Among 10 crystals that contain gallium, I want one whose minimum direct gap is 0.83 eV, within 0.10 eV. I run RPBE in SIESTA 5.4.2, one candidate after another. Before computing the values, I relaxed the structures with PBEsol.

Known mean atomic mass for all candidates:

```
candidate,structure,mean atomic mass (u)
AlGa5As6,P31m,68.8
AlGa2N3,P3m1,34.7
AlGa6As4P3,R3m,59.9
Ga5InAs6,P31m,76.1
GaIn3O6,R3,51.0
LaGaO3,R-3c,51.3
AlGaO3,R3c,28.9
Al4Ga4Sb3As5,Pm,70.4
Sc5GaIn2N8,Cm,39.8
AlGa2SbAs2,Imm2,73.0
```

Earlier results for crystals that contain gallium show that those with a higher mean atomic mass mostly have a smaller minimum direct gap. I use this to choose candidates.

1. I start with LaGaO3. Its minimum direct gap comes out at 3.96 eV.
2. Too high. Moving to a higher mean atomic mass, the next choice is Ga5InAs6 (76.1 u), which yields 0.47 eV.
3. The last two results, joined by a straight line, point to a mean atomic mass of about 73.5 u. I pick AlGa2SbAs2, at 73.0 u, and get 0.68 eV.
4. A straight line through the last two results puts the target at a mean atomic mass of about 70.8 u. Of those left, Al4Ga4Sb3As5 comes nearest, at 70.4 u. It gives 0.41 eV.
5. The rule of thumb fails for Al4Ga4Sb3As5: its result moved away from the target. The mean atomic mass alone is not enough. I continue. Since the result is too low, a lower mean atomic mass is required. The candidate AlGa5As6 (68.8 u) gives 0.88 eV.

That matches 0.83 eV, so the search ends here.